The question is which of 11 crystals of space group Cm has a minimum direct gap of 1.052 eV, within 0.200 eV. The minimum direct gap is calculated one candidate at a time with GLLB-SC in GPAW 26.7.0. Before these calculations, all structures had been relaxed with PBE.

For every candidate, the mean atomic mass is known in advance. It is listed below.

| candidate | mean atomic mass (u) |
|---|---|
| AlB4SbAs4 | 49.17 |
| MgZnO2 | 30.42 |
| ScGa3O6 | 35.01 |
| Al3GaO6 | 24.67 |
| SiGeN2O | 28.95 |
| Na2Bi2TeS3 | 85.97 |
| Si13Ge3 | 36.44 |
| Al3In2As3P2 | 59.73 |
| Ge5Te3SeS | 85.70 |
| Cd5Te3Se2 | 110.28 |
| ZnCdO2 | 52.45 |

Within crystals of space group Cm, the mean atomic masses and minimum direct gaps from earlier results mostly move in opposite directions. A higher mean atomic mass thus points to a smaller minimum direct gap. This guides which candidate is tried next.

1. First, Na2Bi2TeS3 is calculated. The result is 2.415 eV.
2. The result exceeds the target. So we choose Cd5Te3Se2, whose mean atomic mass is higher at 110.28 u. Its result is 1.023 eV.

This crystal meets the requirement. The search ends after two runs.